We want the pressure at which Al2CuIr (P4/mmm) has a lattice parameter a of 2.93 Å, within 0.01 Å. To find it, runs are made with PBEsol in VASP. Runs are possible at 0, 2, 4 and 8 GPa and at no other settings.

We begin at 2 GPa, which gives 2.96 Å.

The value so far is too high. Since pressure usually shortens the lattice parameters, the next setting to try is 4 GPa, which gives 2.95 Å.

From the last two runs, a linear estimate places the target near 8.0 GPa. The run at 8 GPa, the nearest available, yields 2.93 Å.

The result falls within the tolerance, so no further runs are needed. In all, three runs were made.